## Search over share of Cl replaced by Br for a target lattice parameter b of HfTiN2Cl2 (P2_1/m)

The question addressed is at which share of Cl replaced by Br the lattice parameter b of HfTiN2Cl2 (P2_1/m) reaches 3.4330 Å, within 0.0040 Å. This is answered by SevenNet-0+D3(BJ) calculations in SevenNet. Calculations can be carried out only at the following settings: 0, 25, 50, 75 and 100 %.

A first run was made at 75 %, giving 3.4522 Å.

A second run at 50 % was needed, because the value was too high and one run alone gives no direction. It yielded 3.4343 Å.

The result lies within the tolerance of the target, and no further runs are made. In total, two runs were required.